At which biaxial strain in the (001) plane does the minimum direct gap of InP (zinc blende) reach 0.637 eV, within 0.010 eV? Calculations with G0W0@PBE in VASP answer this. The geometries come from an earlier PBE relaxation. The possible settings are -2, -1, 0, +1 and +2 %, and no others.

A first calculation at -2 % yields 0.939 eV.

Since the first run was already at an end of the range and came out too high, all remaining settings lie on one side. 0 % is next and gives 0.888 eV.

The step helped but fell short. A run further on, at +1 %, gives 0.766 eV.

A linear estimate from the last two runs puts the target at about +2.1 %, so we run the closest setting, +2 %, and get 0.642 eV.

That matches 0.637 eV within tolerance, so the search stops here, after four runs.